The strain along [001] under uniaxial stress at which TiO2 (I4_1/amd) attains a given maximum zone-centre phonon frequency without LO shift

A search was made for the strain along [001] under uniaxial stress at which the maximum zone-centre phonon frequency without LO shift of TiO2 (I4_1/amd) equals 647 cm⁻¹ to within 1 cm⁻¹, using LDA as implemented in VASP. Only the settings -2, -1, 0, +1 and +2 % can be examined, as the runs are restricted to these values.

The search begins at 0 %, where the value is 643 cm⁻¹.

This is too low, and a single run does not show in which direction to move, so a second calculation is made at −2 %. It gives 633 cm⁻¹.

A straight line through the last two results reaches the target at about +0.8 %. The nearest available setting is +1 %, which gives 647 cm⁻¹.

This lies within the tolerance, and the search ended there.